Adjusting biaxial strain in the (0001) plane to reach a target band gap in Bi2Te3 (R-3m)

For Bi2Te3 (R-3m), the biaxial strain in the (0001) plane is varied until the band gap comes to 0.477 eV within 0.008 eV, with each run calculated by HSE06@PBE in GPAW 26.7.0. As input, the calculations used structures previously relaxed with PBE+D3(BJ). For now, the runs are limited to the settings -1.5, -0.75, 0, +0.75 and +1.5 %.

The first run, at -1.5 %, gives 0.597 eV. Starting from an end setting gave a result that is too high. The search therefore proceeds in the one direction left open, to -0.75 %, where the result is 0.555 eV.

Following a linear estimate from the last two results, the target lies near +0.64 %, so the next run is at +0.75 %. It gives 0.475 eV. At +0.75 %, the result of 0.475 eV lies within the tolerance, so the search ends after three runs.

The table below lists every run described above, in the order in which it was made.

| strain (%) | band gap (eV) |
|---|---|
| -1.5 | 0.597 |
| -0.75 | 0.555 |
| 0.75 | 0.475 |